# Tuning the lattice parameter a of Si (diamond) by share of Si replaced by Ge

The lattice parameter a of Si (diamond) is to reach 5.48 Å, within 0.01 Å, by a suitable choice of share of Si replaced by Ge. Calculations with PBE in GPAW find it. Runs are possible only at 0, 25, 50, 87.5 and 100 %.

The first run, at 87.5 %, gives 5.73 Å. Too high. A single run does not tell the direction, so we try 50 % as well and get 5.61 Å. Drawing a straight line through the last two points puts the target near 9 %. We run the nearest setting, 0 %, and get 5.48 Å. This matches 5.48 Å within the tolerance, which ends the search.